The question here is at which biaxial strain in the (11-20) plane the density of TiTa2C3 (P-3m1) comes within 0.020 g/cm³ of 11.537 g/cm³. I answered it with SevenNet-l3i5 calculations in SevenNet 0.13.0. I can only run the calculation at the following settings: -2.25, -1.5, -0.75 and 0 %.

At 0 %, the first run gives 11.273 g/cm³. The current value is too low. From physics, stretching a crystal usually lowers its density. The next setting is therefore -1.5 %, and there the value is 11.486 g/cm³. Since the step went the right way but stopped short, I continued to -2.25 %, which gives 11.595 g/cm³. The target of 11.537 g/cm³ lies between the results for -2.25 % and -1.5 %, two neighbouring settings, but neither result is within the tolerance. The closer of the two is -1.5 %, with 11.486 g/cm³. A straight line between the two results reaches 11.537 g/cm³ at about -1.85 %.